**Biaxial strain in the (0001) plane as a handle on the minimum direct gap of PbSbAsO6 (P312)**

The question here is which biaxial strain in the (0001) plane brings the minimum direct gap of PbSbAsO6 (P312) to 2.196 eV, with a tolerance of 0.030 eV. The runs were done with LDA in ABINIT. All calculations start from structures relaxed with PBE. Only the settings -1, 0, +1 and +2 % are available for runs.

Starting at 0 %, we get 2.300 eV. We are above the target and cannot yet tell which way to move, so we run at +2 %. The result is 1.970 eV. From the last two runs, a linear estimate places the target at about +0.6 %. At +1 %, the nearest available setting, we obtain 2.135 eV. The target of 2.196 eV lies between the results for 0 % and +1 %, which are neighbours among the available settings. Neither is within the tolerance, so the search ends without a match. +1 % comes closest, at 2.135 eV, and linear interpolation puts the target near +0.6 %.